### Finding the strain along [0001] under uniaxial stress at which Co6WMo (P-6m2) reaches a chosen volume per atom

The question here is at which strain along [0001] under uniaxial stress the volume per atom of Co6WMo (P-6m2) reaches 12.30 Å³, within 0.01 Å³. Calculations with EAM in LAMMPS answer it. Keep in mind that we can only run the calculations at -2, -1, 0, +1 and +2 %, so the answer has to be one of those settings.

At 0 %, the starting point, the result is 12.17 Å³. The current result is too low, and stretching a crystal usually gives it more volume. Putting those two together, the next setting to try was +1 %. It gave 12.23 Å³. If the value changed linearly, the target would be reached near +2.2 %. So the next run is at +2 %, the nearest setting available, giving 12.30 Å³. That is close enough to 12.30 Å³, so no further runs were needed.